We search 11 crystals of space group Cm for a volume per atom of 26.0 Å³, allowing 0.7 Å³ either way. One candidate at a time, the volume per atom is calculated with PET-OMAD-S in UPET.

The table below lists the mean atomic mass of each candidate, which is already known.

| candidate | mean atomic mass (u) |
|---|---|
| Al2B3SbN4 | 26.42 |
| Bi2Sb2P3I3 | 113.51 |
| Mg6Cd2SeS7 | 42.13 |
| MgCd7Te5Se3 | 105.38 |
| In8AsP7 | 75.64 |
| Y2ScAlGaIn3N8 | 48.50 |
| Al2Ga2SbAsP2 | 56.51 |
| Si5Sn3 | 62.07 |
| Cu3Ag2Pt | 100.24 |
| Al5Ga2As6P | 53.92 |
| GeSnPb3C3 | 106.12 |

When choosing among crystals of space group Cm, it helps that a higher mean atomic mass has mostly gone with a larger volume per atom in earlier results for such crystals. We let this guide the search.

First up is Al5Ga2As6P. Its volume per atom is 22.5 Å³. Too low. The next candidate should have a higher mean atomic mass, so we pick Si5Sn3, with 62.07 u, and get 24.9 Å³. That is too low, so next we take a crystal with a higher mean atomic mass: In8AsP7, whose mean atomic mass is 75.64 u. It gives 25.9 Å³. That makes this crystal the one we wanted, and the search is done.